Calculations with PBEsol, performed in Quantum ESPRESSO, are used to locate the pressure at which TiIr3 (Cu3Au type) has a mean nearest-neighbour distance of 2.6893 Å, within 0.0010 Å. Within this study, a crystal can be computed at 0, 2, 4, 6 and 8 GPa only.

The search begins at 0 GPa, where the result is 2.7104 Å.
It is well established that pressure usually brings the atoms closer together. As the current result was too high, the setting 4 GPa was the sensible next choice, and it returned 2.6996 Å.
A straight line through the previous two results meets the target at approximately 7.8 GPa. Running at the nearest available setting, 8 GPa, gives 2.6895 Å.
With this result inside the tolerance, the search is complete after three runs.

The following table summarises each of these runs in turn, from the first to the last.

```
pressure (GPa)	mean nearest-neighbour distance (Å)
0	2.7104
4	2.6996
8	2.6895
```